Finding the biaxial strain in the (110) plane that gives AlP (zinc blende) the wanted mean nearest-neighbour distance

Which biaxial strain in the (110) plane gives AlP (zinc blende) a mean nearest-neighbour distance of 2.4189 Å, within 0.0020 Å? Calculations with GFN1-xTB in tblite settle this. Only -2.4, -1.2, 0, +1.2 and +2.4 % are available as settings for the runs.

Starting at 0 %, we obtain 2.4079 Å.
With the value too low, we turn to +2.4 %, because stretching a crystal usually moves its atoms apart. This run gives 2.4196 Å.
The result falls within the tolerance, and we stop after two runs.